The aim is to find the pressure at which the minimum direct gap of CsAgO (I4/mmm) reaches 2.696 eV, within 0.020 eV. This is determined from HSE06@PBE calculations in GPAW. Geometries come from a prior relaxation with PBEsol. Results can be obtained for 0, 2, 4 and 6 GPa, and for no setting in between or beyond.

The search begins at 0 GPa, which gives 2.951 eV. The first run used the setting at one end of the range. Its value was too high. Only settings on one side are left, so 2 GPa is next. It gives 2.833 eV.

Fitting a straight line to the last two results puts the target near 4.3 GPa. The run is made at 4 GPa, the nearest available setting, giving 2.700 eV. The result lies close enough to the target of 2.696 eV, so no further run is needed.